### Finding a crystal with a chosen density among crystals of space group Cmmm that contain fluorine

Which of 8 crystals of space group Cmmm that contain fluorine has a density of 7.2 g/cm³, to within 0.1 g/cm³? We calculate the density for one candidate at a time, using r2SCAN+D3(BJ) in VASP.

For each candidate we already know the mean atomic mass, as shown in the following table.

```
candidate  mean atomic mass (u)
AuAsF4                    57.98
InAuF4                    64.63
AuSbF4                    65.79
AlAuF4                    49.99
TiCl2F2                   31.35
NbGaF8                    31.46
AuBiF4                    80.32
AuPF4                     50.66
```

Earlier results for crystals of space group Cmmm that contain fluorine show that those with a higher mean atomic mass mostly have a higher density, and we use this to guide the choice among the candidates. First we calculate AuSbF4 and obtain a density of 6.1 g/cm³. This is too low, so we turn to a crystal with a higher mean atomic mass: AuBiF4, whose mean atomic mass is 80.32 u. It gives 7.2 g/cm³. The result meets the condition, so this is the crystal sought, found after two runs.